This section searches 11 crystals that contain titanium for a density of 4.951 g/cm³, within 0.100 g/cm³. Each candidate is calculated in turn with RPBE in SIESTA. For every candidate, the mean atomic mass is already known. It is given in the table below.

```
candidate,mean atomic mass (u)
TiWO5 (Pm),44.5
TiNbCl6 (Fm-3m),44.2
TiPbSeO2 (P4/mmm),73.2
TiNbMo (I4mm),78.9
Sr2ZrTiO6 (Pmm2),41.0
SrTiO3 (cubic perovskite),36.7
Hf2TiSnO8 (Cm),54.3
TiMoN (P3m1),52.6
ZrHf2TiO8 (P1),52.0
LiLaTi2O6 (I-42m),33.8
TiCoSi (P-62m),45.0
```

Among crystals that contain titanium, a higher mean atomic mass mostly goes with a higher density. The search uses this to pick candidates. The first run is for TiMoN. It gives 6.978 g/cm³. This is above the target. The next crystal is LiLaTi2O6, whose mean atomic mass of 33.8 u is lower. It gives 4.771 g/cm³. A linear estimate from the last two results gives a mean atomic mass of about 35.3 u. The closest remaining candidate is SrTiO3, with 36.7 u. Its result is 4.885 g/cm³. The tolerance is met. The search ends after three runs.